**The band gap of CdSe (zinc blende) as a function of thickness of a film with (110) faces**

The question here concerns CdSe (zinc blende): for what thickness of a film with (110) faces is its band gap equal to 1.27 eV, within 0.02 eV? I address it with PBE+D3(BJ), as implemented in Quantum ESPRESSO 7.5. The geometries come from an earlier relaxation with PBEsol. The available data are limited to the settings 6.4, 8.6, 10.7 and 12.9 Å.

A first calculation at 8.6 Å yields 1.40 eV. The result exceeds the target. To learn which way to proceed, I ran a second calculation at 6.4 Å, with the result 1.49 eV.

I reversed course and ran at 12.9 Å, on the other side, because the previous step had gone the wrong way. The result there is 1.18 eV. Because 8.6 Å and 12.9 Å give results on opposite sides of the target, I next ran at 10.7 Å, which lies between them, and found 1.26 eV. The result falls within the tolerance, and four runs were enough to reach it.